## BaTiO3 (cubic perovskite): choice of biaxial strain in the (001) plane for a target strain normal to the plane

revPBE calculations in SIESTA 5.4.2 are used to find the biaxial strain in the (001) plane that gives BaTiO3 (cubic perovskite) a strain normal to the plane of -0.6 %. A result within 0.1 % counts as a match. Runs are available only at -1.6, -0.8, +0.8 and +1.6 %.

First run: 1.2 % at -1.6 %. So far the result is too high. Since a crystal that is stretched in a plane usually gets thinner across it, the search moves to -0.8 %. The value there is 0.6 %. A linear estimate from the last two runs puts the target near +0.80 %. The run is made at +0.8 %, the closest available setting. The result is -0.6 %. That is within the allowed distance from -0.6 %. The search is complete.